Target lattice parameter a of AlGaIn2O6 (P-6m2): determination of the required pressure

At which pressure does the lattice parameter a of AlGaIn2O6 (P-6m2) come to 3.2678 Å, within 0.0020 Å? This is answered by r2SCAN calculations carried out in the unnamed code. Only 0, 2, 4 and 8 GPa are supported as settings for new runs.

The calculation at 2 GPa yields 3.2767 Å.

It is known that pressure usually shortens the lattice parameters. With the current value too high, 8 GPa was therefore chosen next, and 3.2480 Å was obtained.

The linear estimate based on the last two runs is 3.9 GPa. Taking the nearest available setting, 4 GPa, yields 3.2668 Å.

The target of 3.2678 Å is thus met within the tolerance, and the search is concluded after three runs.